# Tuning the minimum direct gap of Al2GaInO6 (Cm) by strain along [100] under uniaxial stress

Goal: find the strain along [100] under uniaxial stress that brings the minimum direct gap of Al2GaInO6 (Cm) to 3.89 eV, give or take 0.01 eV. Method: HSE06@PBE, code: GPAW. Keep in mind that the geometries were taken from a PBE relaxation done beforehand. Calculations can be done at -3, -2, -1 and 0 %, and at no other setting.

A first calculation at -1 % yields 3.85 eV.

Below target. To learn which way the value moves, we run at -2 % as well and obtain 3.89 eV.

The result lies within the tolerance, and we stop the search at this point.